Films with (001) faces: search by ionisation energy

The task is to find, among 13 films with (001) faces, one with an ionisation energy within 0.1 eV of 6.0 eV. Each candidate requires a separate WC calculation in GPAW 26.7.0. The geometries were taken from a prior relaxation with PBE. Values of band gap for the candidates, from earlier calculations:

```
candidate	crystal structure	film	band gap (eV)
Ti3Se2O4(001)	–	7 Å, Se at the surface	0.54
TeO2(001)	P2_12_12_1	17.6 Å	2.94
MgF2(001)	rutile	4.6 Å	5.75
Mg3Si3S2O7(001)	–	7 Å, S at the surface	1.68
PbSe(001)	rock salt	15.5 Å	0.65
ZnBi2O6(001)	P4_2/mnm	5.0 Å	0.36
Si(001)	diamond	13.7 Å, H-capped	0.94
KNaSe(001)	Pnma	8.8 Å	1.82
LiAlO2(001)	P4_12_12	4.7 Å	3.52
MgTi2O5(001)	Cmcm	10.1 Å	2.02
TaAlO4(001)	C2/m	18.6 Å	3.77
Mg3Si3Se2O7(001)	–	7 Å, Se at the surface	0.97
NbAlO4(001)	C2/m	18.7 Å	2.99
```

In earlier results for films with (001) faces, the ionisation energy mostly rises with the band gap: a larger band gap goes with a higher ionisation energy. The candidates are chosen accordingly.

Starting with TeO2(001), the calculated ionisation energy is 7.0 eV.

The value is above the target, which calls for a smaller band gap. Mg3Si3S2O7(001), at 1.68 eV, gives 6.0 eV.

This is the crystal sought. The search is complete after two runs.